**Looking through films with (110) faces for a set value of surface energy**

Using PET-OMat-S in UPET 0.3.1, we go through 13 films with (110) faces one at a time, looking for a surface energy of 1.034 J/m² within 0.050 J/m².

Here is the mean nearest-neighbour distance for each candidate, taken from earlier calculations.

| candidate | crystal structure | film | mean nearest-neighbour distance (Å) |
|---|---|---|---|
| HfCo(110) | CsCl type | 8.9 Å | 2.62 |
| NiRuGe2(110) | P4/mmm | 4.3 Å | 2.54 |
| Cu(110) | fcc | 6.3 Å | 2.48 |
| VPtSi(110) | half-Heusler | 8.1 Å | 2.47 |
| AlNi(110) | CsCl type | 14.2 Å | 2.47 |
| RuMoSi(110) | half-Heusler | 4.1 Å | 2.38 |
| Li2GaRh(110) | F-43m | 6.3 Å | 2.52 |
| VNiSi(110) | half-Heusler | 9.7 Å | 2.32 |
| CrAu4(110) | I4/m | 9.3 Å | 2.80 |
| NiCu(110) | CsCl type | 5.9 Å | 2.42 |
| Mn2GaCo(110) | F-43m | 4.0 Å | 2.50 |
| Tl2WCl6(110) | Fm-3m | 14.2 Å | 2.60 |
| Ta2CoRu(110) | P4/mmm | 4.3 Å | 2.47 |

Earlier results give a guide for films with (110) faces: when the mean nearest-neighbour distance is larger, the surface energy is mostly lower.

First up is HfCo(110), with a surface energy of 1.513 J/m².

Above the target, so we choose CrAu4(110), whose mean nearest-neighbour distance of 2.80 Å is larger, and obtain 1.042 J/m².

That is within the tolerance, so the search is over.